Target: a density of 6.87 g/cm³ within 0.02 g/cm³ for ZnHgSe2 (R3m). Variable: biaxial strain in the (0001) plane. Calculations: PBEsol, GPAW 26.7.0. Restriction: the setting is limited to -2, -1, 0, +1 and +2 %.

At 0 %, the first run gives 6.90 g/cm³.

Result so far: too high. Known relation: stretching a crystal usually lowers its density. Next setting accordingly: +1 %. Value: 6.82 g/cm³.

The available settings do not reach 6.87 g/cm³ within the tolerance. The bracketing neighbours are 0 % and +1 %, and the closer of the two is 0 %, with 6.90 g/cm³. Joining the two results by a straight line, the target corresponds to about +0.4 %.